# The band gap of BaTiO3 (R3m) as a function of strain along [0001] under uniaxial stress, and where it meets the target

We want to find the strain along [0001] under uniaxial stress at which BaTiO3 (R3m) has a band gap of 2.350 eV, within 0.020 eV. The runs are done with PBEsol, using VASP 6.6.1. The calculations are limited to a fixed set of settings, namely -3, -1.5, 0, +1.5 and +3 %, and no values in between are available.

The first run, at +3 %, gives 2.454 eV. With the first run at one end of the range and its value too high, there is only one direction left to search. 0 % comes next and yields 2.238 eV. A straight line through the last two runs reaches the target at about +1.6 %. The nearest available setting is +1.5 %, and it gives 2.346 eV. With this the target of 2.350 eV is reached within the tolerance, and the search ends after three runs.